Find the biaxial strain in the (110) plane at which SiC (zinc blende) has an electronic permittivity of 7.15, within 0.01. The runs use PBEsol in VASP 6.6.1. The geometries come from an earlier relaxation with another method, PBE. The available settings are limited to 0, +0.75, +1.5 and +2.25 %.

Start at +1.5 %: the result is 7.19. This is too high, and one run cannot show which way to go, so a second run is made at +2.25 %. It gives 7.24. By a straight line through the last two runs, the target lies at about +0.90 %. Running +0.75 %, the closest available, yields 7.15. Close enough to 7.15, within the tolerance. Done.